From 9 crystals that contain magnesium, a crystal with an energy of the first bright exciton of 3.1 eV, within 0.1 eV, was sought. Each candidate was calculated individually with HSE06+BSE in VASP. The geometries used here were taken from earlier relaxations with HSE06. For each candidate, the refractive index at 589 nm with excitons was already available from earlier calculations and is listed here.

| candidate | refractive index at 589 nm, with excitons |
|---|---|
| Mg2HfTiO6 (R3) | 2.12 |
| MgCN2 (I-42d) | 1.78 |
| MgWO4 (P2/c) | 2.15 |
| Mg2C3 (Pnnm) | 2.61 |
| MgZr2O5 (Cmcm) | 2.01 |
| MgHfO3 (R-3) | 2.03 |
| MgZrO3 (R-3) | 2.02 |
| MgTiO3 (R-3) | 2.22 |
| MgO (wurtzite) | 1.77 |

Candidates were selected using the trend found earlier for crystals that contain magnesium: a higher refractive index at 589 nm with excitons mostly came with a lower energy of the first bright exciton.

The search began with MgO, which gave 4.5 eV. As the last result was too high, the search moved to a higher refractive index at 589 nm with excitons and took MgWO4 (2.15), giving 3.9 eV. The value was above the target. A crystal with a higher refractive index at 589 nm with excitons, MgTiO3 at 2.22, was calculated next and yielded 4.4 eV. With MgTiO3, the value departed from the target, contrary to the guide. Since the refractive index at 589 nm with excitons was evidently not the only influence, more candidates were tried. Since the value exceeded the target, the next candidate had a higher refractive index at 589 nm with excitons. This was Mg2C3 (2.61), which gave 3.0 eV. This matched the target of 3.1 eV within the tolerance, so this crystal was the one being looked for.